Among 10 crystals of three elements, we want one with an elastic constant C11 of 218 GPa, give or take 20 GPa. The calculations use LDA in GPAW and treat one candidate per run. The table below lists the volume per atom of every candidate, as known from earlier calculations.

```json
[
  {"candidate": "B2PN", "structure": "R3m", "volume per atom (Å³)": 8.521},
  {"candidate": "ScAlN2", "structure": "R-3m", "volume per atom (Å³)": 9.490},
  {"candidate": "Na3PSe4", "structure": "I-43m", "volume per atom (Å³)": 22.403},
  {"candidate": "Be2AsI", "structure": "P3m1", "volume per atom (Å³)": 20.695},
  {"candidate": "BaNaAs", "structure": "P-6m2", "volume per atom (Å³)": 29.096},
  {"candidate": "SrTiO3", "structure": "cubic perovskite", "volume per atom (Å³)": 11.513},
  {"candidate": "WSiGe", "structure": "I4mm", "volume per atom (Å³)": 13.884},
  {"candidate": "HfPdSi", "structure": "half-Heusler", "volume per atom (Å³)": 17.663},
  {"candidate": "NiCu2Hg", "structure": "P4/mmm", "volume per atom (Å³)": 12.721},
  {"candidate": "CaLiBi", "structure": "half-Heusler", "volume per atom (Å³)": 29.318}
]
```

In earlier results for crystals of three elements, the elastic constant C11 has mostly been lower where the volume per atom is larger, so the volume per atom serves as a guide for picking candidates.

First up is CaLiBi, with a result of 54 GPa. The target lies above this result, so the search continues with Na3PSe4, which has a smaller volume per atom of 22.403 Å³. It yields 46 GPa. With Na3PSe4, the value moved away from the target instead of toward it. The volume per atom alone does not decide the outcome, and we continue. Since the value is too low, we pick WSiGe, whose volume per atom is smaller at 13.884 Å³. The calculation gives 400 GPa. From a straight line through the last two points, the target should lie near a volume per atom of 18.264 Å³. Among the remaining candidates, HfPdSi (17.663 Å³) is closest, and it yields 231 GPa. Since this matches 218 GPa within the tolerance, the search ends with this crystal.